Target: a maximum zone-centre phonon frequency without LO shift of 284 cm⁻¹, within 20 cm⁻¹, for one of 10 crystals of space group P6_3/mmc. Calculations are done one at a time with PET-OMat-S in UPET. Earlier calculations give the bulk modulus of each candidate:

| candidate | bulk modulus (GPa) |
|---|---|
| AlW3C2 | 231 |
| ScCr2 | 130 |
| HfCu3 | 129 |
| Zr2HfC | 112 |
| MoB2 | 308 |
| Ni2Sn | 150 |
| NiPdSi | 182 |
| GdCrGe3 | 99 |
| MoN | 356 |
| RuMoN2 | 285 |

Among crystals of space group P6_3/mmc, a higher bulk modulus mostly goes with a higher maximum zone-centre phonon frequency without LO shift, according to earlier results. The choice follows this.

The first calculation, for RuMoN2, gives 554 cm⁻¹.

The result is above target. Next comes NiPdSi, whose bulk modulus is lower at 182 GPa, and it gives 363 cm⁻¹.

On a linear estimate, the required bulk modulus is about 139 GPa. The nearest remaining crystal, ScCr2 with 130 GPa, gives 290 cm⁻¹.

This is the crystal that was looked for, so the search stops here.